Screening crystals that contain magnesium for a given density

Among 13 crystals that contain magnesium, one with a density of 6.14 g/cm³, within 0.10 g/cm³, is sought. Calculations use PBEsol in VASP, for one candidate at a time. For all candidates, the mean atomic mass is known in advance. It is given below.

| candidate | structure | mean atomic mass (u) |
|---|---|---|
| SrMg4Si3 | P4/mmm | 33.64 |
| CaYMg4 | P-6m2 | 37.70 |
| MgVAs | Fmm2 | 50.06 |
| Mg3Be2O5 | Imm2 | 17.09 |
| Mg5Hg3SeS7 | P3m1 | 64.17 |
| MgAl | P2/m | 25.64 |
| MgAgBi | half-Heusler | 113.72 |
| Y2Mg3Ag5 | Amm2 | 79.01 |
| MgTaVO6 | Amm2 | 39.13 |
| Mg5Ga2In | C222 | 46.97 |
| Mg7Zn2CdSe4S6 | P1 | 46.08 |
| MgGeH6 | R-3 | 12.87 |
| Mg6TeSe4S | P3m1 | 51.78 |

The choice follows a trend seen in earlier results for crystals that contain magnesium. Those with a higher mean atomic mass mostly have a higher density.

For MgAl, the first candidate, the density is 2.21 g/cm³. Since the result is too low, Y2Mg3Ag5 comes next. Its mean atomic mass of 79.01 u is higher. The calculation gives 6.08 g/cm³. This is the crystal that was sought.